Our question concerns InN (wurtzite): which biaxial strain in the (0001) plane yields a phonon-limited electron mobility at 300 K normal to the strained plane of 4366.3 cm²/(V s) within 30.0 cm²/(V s)? We proceed by running PBEsol calculations in Quantum ESPRESSO. The mobility also draws on other calculations: HSE06 bands from VASP, and GGA electron–phonon couplings from Quantum ESPRESSO. Since calculations could be done at -1.2, 0, +1.2 and +2.4 % only, the question must be answered among these values.

The search opens with a run at +2.4 %, which gives 4223.7 cm²/(V s).

Too low at the outermost setting: the remaining candidates all lie on one side. Moving to +1.2 %, we obtain 4296.2 cm²/(V s).

The linear estimate from the last two runs is about 0.0 %. The nearest setting we can use is 0 %, giving 4462.1 cm²/(V s).

The target of 4366.3 cm²/(V s) lies between the results for 0 % and +1.2 %, which are neighbouring settings, but neither result is within the tolerance. The closer of the two is +1.2 %, at 4296.2 cm²/(V s). A straight line between them would reach the target at about +0.7 %.